Finding the strain along [010] under uniaxial stress that gives ScAl2GaN4 (Cm) a set density

We want the strain along [010] under uniaxial stress at which the density of ScAl2GaN4 (Cm) reaches 4.072 g/cm³, within 0.005 g/cm³. PET-MAD-S 1.6 calculations in UPET answer this. Only a fixed set of settings is available: -4.5, -3, -1.5 and 0 %.

At 0 % the calculation gives 4.010 g/cm³.

Physics points the way here: stretching a crystal usually lowers its density. With the value too low, we pick -1.5 %. The result is 4.039 g/cm³.

The last two runs give a linear estimate of about -3.2 %. We choose -3 %, the closest setting, and find 4.071 g/cm³.

We are within the tolerance now, and the search stops after three runs.